Sought: the biaxial strain in the (001) plane that gives TiMo (Cmmm) a density of states near the Fermi level of 1.09 states/eV per atom ± 0.01 states/eV per atom. Method: LDA. Program: VASP 6.6.1. Calculations are available only at -1.5, -0.75, 0, +0.75 and +1.5 %.

The first run, at +1.5 %, gives 1.02 states/eV per atom.

The value from the first run, taken at the outermost setting, was too low. This left one side of the range open, and 0 % was tried next, with the result 1.06 states/eV per atom.

A further step in the same direction, to −0.75 %, gives 1.09 states/eV per atom.

The deviation from the target 1.09 states/eV per atom is within the tolerance, so the search stops here.